The question addressed here is at which strain along [001] under uniaxial stress the mean nearest-neighbour distance of Nb2V2CN3 (Imm2) reaches 2.105 Å, within 0.002 Å, and it is answered by PET-MAD-S 1.6 calculations in UPET. Calculations are available only at -3, -1.5, 0, +1.5 and +3 %, so the answer can be given only in terms of these settings.

Starting at 0 %, the first run returns 2.117 Å.

It is established that stretching a crystal usually moves its atoms apart. As the value found up to this point is too high, the search continued at -3 %, where the calculation gave 2.093 Å.

The last two runs, joined by a straight line, suggest that the target lies at about -1.5 %. The next run therefore uses -1.5 %, the nearest setting available, and gives 2.104 Å.

The result is thus within the tolerance, which concludes the search after three runs.

All of the calculations mentioned in this section are gathered in the following table, which preserves the order in which they were made.

\begin{tabular}{lr}
\hline
strain (\%) & mean nearest-neighbour distance (Å) \\
\hline
0 & 2.117 \\
-3 & 2.093 \\
-1.5 & 2.104 \\
\hline
\end{tabular}